Calculations with LDA in CP2K are made, candidate by candidate, to find which of 12 crystals that contain calcium reaches a density of 4.58 g/cm³ within 0.10 g/cm³. The mean atomic mass is already known for each candidate and is listed below.

| candidate | structure | mean atomic mass (u) |
|---|---|---|
| CaGe2 | Cmmm | 61.78 |
| CsKCa2P2 | Pmmm | 52.35 |
| CaCdC2O6 | R-3 | 27.25 |
| CaIn | I4/mmm | 77.45 |
| CaHgO2 | R-3m | 68.17 |
| Ca4OF6 | P4_2/nmc | 26.39 |
| Ca2IN | R-3m | 55.27 |
| CaMg2Te3 | P-3m1 | 78.58 |
| Ca6SiBiN2 | Fm-3m | 50.55 |
| CaMg2Bi2 | P-3m1 | 101.33 |
| Ca2Ge | antifluorite | 50.93 |
| CaGe2 | P6_3mc | 61.78 |

Earlier results for crystals that contain calcium show that those with a higher mean atomic mass mostly have a higher density. For crystals that contain calcium, this is used to guide the choice.

The search starts with Ca6SiBiN2, which gives 3.90 g/cm³. As the last value lies below the target, CaGe2 (P6_3mc), with a higher mean atomic mass of 61.78 u, follows. It yields 4.60 g/cm³. This result is close enough to 4.58 g/cm³, and the crystal is taken as the one sought. In total, two runs were made.